### CdTe (zinc blende): finding the right share of Cd replaced by Zn for a target longitudinal speed of sound

We want the longitudinal speed of sound of CdTe (zinc blende) at 3.27 km/s, within 0.02 km/s, and need the share of Cd replaced by Zn that gets us there. Method: PET-OMAD-S, program: UPET. The available settings are limited to 0, 25, 50, 75 and 100 %, and the answer must be sought among these.

We started at 50 % and got 3.39 km/s. Above target. A second run at 75 % should show the direction. It gives 3.64 km/s.

That went the wrong direction. Next is 25 % on the other side, which gives 3.31 km/s. Right direction, not far enough yet. Next is 0 %: 3.19 km/s. Neither 0 % nor 25 % gets within the tolerance of the target, although 3.27 km/s lies between their results and the two settings are neighbours. The nearer one is 25 %, with 3.31 km/s. A straight line through both results crosses 3.27 km/s at about 17 %.